Search over biaxial strain in the (001) plane for a target density of Ga3InSbN3 (Cm)

The question was at which biaxial strain in the (001) plane the density of Ga3InSbN3 (Cm) reached 5.275 g/cm³, within 0.010 g/cm³. I answered it with calculations using AM05 in SIESTA 5.4.2. Runs were possible at -2.4, -1.2, 0, +1.2 and +2.4 % and at no other settings.

Starting at +2.4 %, I got 5.213 g/cm³. With the result too low, I used the fact that stretching a crystal usually lowers its density to pick the side of the next step. +1.2 % gave 5.270 g/cm³. The result was within the tolerance, which ended the search after two runs.